Which of 8 crystals that contain cobalt has a bulk modulus of 164 GPa, within 2 GPa? We calculate the bulk modulus for one candidate at a time with RPBE in SIESTA.

Previous calculations provide the mean nearest-neighbour distance of each candidate. The table lists them.

\begin{tabular}{lr}
\hline
candidate & mean nearest-neighbour distance (Å) \\
\hline
Al2Co (I4/mmm) & 2.522 \\
AlCo (CsCl type) & 2.488 \\
CoAu (P4/mmm) & 2.747 \\
Zr4Co4Sb3As (P-43m) & 2.626 \\
Al4CoPt (I422) & 2.570 \\
CoAg (WC type) & 2.755 \\
Hf2Co (antifluorite) & 2.695 \\
FeCo (CsCl type) & 2.491 \\
\hline
\end{tabular}

For crystals that contain cobalt, earlier results link a larger mean nearest-neighbour distance to a lower bulk modulus in most cases. The choice of candidates follows this rule.

We start with CoAg and obtain a bulk modulus of 111 GPa. The value is too low. AlCo, with a smaller mean nearest-neighbour distance of 2.488 Å, comes next and gives 167 GPa. A straight line through the last two results puts the target at a mean nearest-neighbour distance of about 2.502 Å. Of those left, FeCo comes nearest (2.491 Å), and it gives 164 GPa. The search ends with this crystal, which meets the target after three runs.